### Tuning the lattice parameter a of LaSO (Cmce) by share of S replaced by Te

For LaSO (Cmce), we look for the share of S replaced by Te that gives a lattice parameter a of 13.442 Å within 0.060 Å, using MACE-MPA-0 calculations in MACE 0.3.16. The setup permits runs at 0, 25, 50, 75 and 100 %. No intermediate or further settings enter the calculation.

The first run, at 25 %, gives 13.685 Å. This is too high, and one run does not show which way to go, so we make a second run at 75 %. It gives 14.276 Å. A linear estimate from the last two runs places the target near 4 %. We run at 0 %, the closest setting available, and obtain 13.408 Å. The value falls within the tolerance. We stop the search.